## Finding the biaxial strain in the (100) plane that gives Zr2HfTaO8 (P-4m2) a target volume per atom

The question here is which biaxial strain in the (100) plane brings the volume per atom of Zr2HfTaO8 (P-4m2) to 10.610 Å³ within 0.030 Å³, and we address it with PBEsol in VASP. Because the runs could be performed only at -3, -2, -1 and 0 %, the search for the wanted value is restricted to these settings.

The search opens with a run at 0 %, which gives 10.813 Å³. The value so far was too high. Because stretching a crystal usually gives it more volume, the next run used -2 %, which gave 10.548 Å³. The results at -2 % and 0 % enclose the target, so -1 %, between them, is tried next. It yields 10.681 Å³. Between -2 % and -1 %, two neighbouring settings, the result crosses 10.610 Å³, but neither value is close enough to count. The best available is -2 %, which gives 10.548 Å³. Interpolating linearly between the two suggests that the target would be met at about -1.5 %.

Each run described in this section appears in the table below, arranged in the order in which it was made.

| strain (%) | volume per atom (Å³) |
|---|---|
| 0 | 10.813 |
| -2 | 10.548 |
| -1 | 10.681 |